The aim is to find the strain along [0001] under uniaxial stress at which InP (wurtzite) has a minimum direct gap of 0.47 eV, to within 0.01 eV. Each run uses LDA in CP2K. No setting other than 0, +1.2, +2.4 and +3.6 % is available for a run.

A first calculation at 0 % yields 0.57 eV.

A value too high at the extreme setting leaves settings on one side only. Of these, +1.2 % comes next. Its result is 0.47 eV. The search ends here, after two runs. The result is within the tolerance.